# Search over biaxial strain in the (010) plane for a chosen minimum direct gap of Al3In3As2P4 (Cm)

I want to know at which biaxial strain in the (010) plane the minimum direct gap of Al3In3As2P4 (Cm) reaches 1.459 eV, within 0.004 eV. I answer this with PBEsol+D3 calculations in SIESTA 5.4.2. I used structures relaxed with PBEsol as input for these calculations. The available runs cover -0.8, 0, +0.8 and +1.6 % and nothing in between.

The first run, at 0 %, gives 1.449 eV.

The result lies below the target. I do not yet know which way to go, so I try +0.8 %, which gives 1.351 eV.

The last step went the wrong way, so I try -0.8 %, on the other side. It gives 1.460 eV.

This lies close enough to the target of 1.459 eV, and I stopped after three runs.